The volume per atom across crystals of space group P3m1 and the search for a target value

The task is to find, among 11 crystals of space group P3m1, a crystal whose volume per atom is 12.076 Å³ within 0.600 Å³. The calculations use MACE-MPA-0 in MACE. They are done one candidate at a time. The candidates and their known mean atomic mass:

```
candidate   mean atomic mass (u)
MgCd3S4                       61
SiGe2Pb                       95
V2Ni6Si3Ge                    51
VCr2WN4                       49
Co3Ru2Mo                      79
MgCu3O4                       35
AgSbTeSe                     109
NbSi7C8                       24
SiGePb                       103
AlCdCuO3                      42
Co3PdPt2                     112
```

Earlier results on crystals of space group P3m1 help here. Where the mean atomic mass is higher, the volume per atom is mostly larger. The next candidate is chosen on this basis.

The first candidate is SiGePb. Its volume per atom comes out as 27.982 Å³.

Above the target, so we move to a lower mean atomic mass. AlCdCuO3 (42 u) yields 10.928 Å³.

Drawing a straight line through the last two results gives about 46 u for the mean atomic mass. Of those left, VCr2WN4 (49 u) is nearest: 8.941 Å³.

The result for VCr2WN4 moved away from the target, against the rule of thumb. So the mean atomic mass is not all that counts. The search continues. We are below the target. We pick a crystal with a higher mean atomic mass. That is V2Ni6Si3Ge, with 51 u, and it gives 11.754 Å³.

The target was 12.076 Å³. This crystal meets it, so the search stops here.